This page tracks a search: what biaxial strain in the (10-10) plane brings the minimum direct gap of AlInO3 (R3c) to 3.811 eV, to within 0.005 eV? The calculations use G0W0@PBEsol in VASP 6.6.1. We take the structures from an earlier relaxation with PBE. Only -0.5, 0, +0.5 and +1 % are available as settings for the runs.

At 0 %, the first calculation yields 3.848 eV. The value is too high. With only one run we cannot tell the direction, so a second run at +1 % follows and gives 3.766 eV. A straight line through the last two runs reaches the target at about +0.45 %. The nearest available setting is +0.5 %, which gives 3.809 eV. That is close enough to the target of 3.811 eV, and the search ends.

All runs from this page appear in the following table in the order in which they were made.

| strain (%) | minimum direct gap (eV) |
|---|---|
| 0 | 3.848 |
| 1 | 3.766 |
| 0.5 | 3.809 |